Selecting one of the crystals that contain lead by its mean nearest-neighbour distance

We search 11 crystals that contain lead for a mean nearest-neighbour distance of 2.3152 Å, within 0.0400 Å. Each candidate is calculated in turn with PBE in VASP 6.6.1. The table below gives the known mean atomic mass for each candidate.

| candidate | structure | mean atomic mass (u) |
|---|---|---|
| Zn3Sn2PbP6 | P-4m2 | 68.9 |
| Ge4PbTe3Se2 | I4mm | 103.8 |
| PbSnS2 | R-3m | 97.5 |
| Pb4TeSeS2 | R3m | 137.4 |
| CaPbO3 | cubic perovskite | 59.1 |
| MnPbO4 | Cmmm | 54.4 |
| ZnHg2PbTe2S2 | P3m1 | 124.1 |
| MgPb2Br6 | P-3m1 | 102.0 |
| SnPbSe2 | R-3m | 121.0 |
| BaTi2PbO6 | Amm2 | 53.6 |
| SnPbP2 | R3m | 97.0 |

The choice is guided by earlier results for crystals that contain lead. In these, the mean nearest-neighbour distance is mostly larger where the mean atomic mass is higher. Zn3Sn2PbP6 is calculated first. The mean nearest-neighbour distance is 2.4437 Å. To bring the value down, a crystal with a lower mean atomic mass is chosen. This is MnPbO4 (54.4 u), which gives 1.9624 Å. From a straight line through the last two points, the target lies near a mean atomic mass of 65.0 u. We take CaPbO3, at 59.1 u, and get 2.3002 Å. This meets the target of 2.3152 Å. The search ends here.